Calculations with PBEsol in VASP 6.6.1 were run to find the biaxial strain in the (100) plane that brings the mean nearest-neighbour distance of AlGa2InSb4 (Pmm2) to 2.6626 Å, within 0.0020 Å. At present, runs can be set up at -2.25, -1.5, -0.75 and 0 % only.

The first run, at 0 %, gives 2.6798 Å. It is known that stretching a crystal usually moves its atoms apart. As the current value is too high, the next setting is −1.5 %, and it gives 2.6574 Å.

The target lies between the results at −1.5 % and 0 %, so the next run is at −0.75 %, between them. It gives 2.6689 Å. The search ends without a match. Between −1.5 % and −0.75 %, which are neighbours among the available settings, the target of 2.6626 Å is bracketed, yet both results miss the tolerance. The nearer one belongs to −1.5 % (2.6574 Å), and linear interpolation puts the target at about −1.16 %.

Listed in the following table are all runs, in the order they were made.

| strain (%) | mean nearest-neighbour distance (Å) |
|---|---|
| 0 | 2.6798 |
| −1.5 | 2.6574 |
| −0.75 | 2.6689 |